Search among sheets that contain chlorine by electron affinity

Calculations with LDA in GPAW, done for one candidate at a time, are used to find which of 10 sheets that contain chlorine has an electron affinity of 5.55 eV, within 0.10 eV. All calculations use structures relaxed beforehand with rev-vdW-DF2.

Listed below is the band gap for each candidate, as found in earlier calculations.

\begin{tabular}{lrr}
\hline
candidate & form & band gap (eV) \\
\hline
NiCl2 & 2 layers & 0.65 \\
CrCl3 & single layer & 1.55 \\
MnGeCl6 & 2 layers & 0.52 \\
Ag2ReCl6 & single layer & 0.38 \\
GeSnPCl & single layer & 1.15 \\
MgCl2 & 3 layers & 5.38 \\
PbCl2 & single layer & 2.88 \\
MnCl2 & 3 layers & 1.19 \\
CoIrCl6 & 2 layers & 0.82 \\
PbHClO & 2 layers & 2.72 \\
\hline
\end{tabular}

Among sheets that contain chlorine, a larger band gap has mostly gone with a smaller electron affinity in earlier results, and the search uses this as a guide.

1. The first candidate is CrCl3, with an electron affinity of 5.11 eV.
2. The next candidate, CoIrCl6, has a smaller band gap (0.82 eV), as the last result was too low. It gives 5.59 eV.

The target is met by CoIrCl6, at 5.59 eV.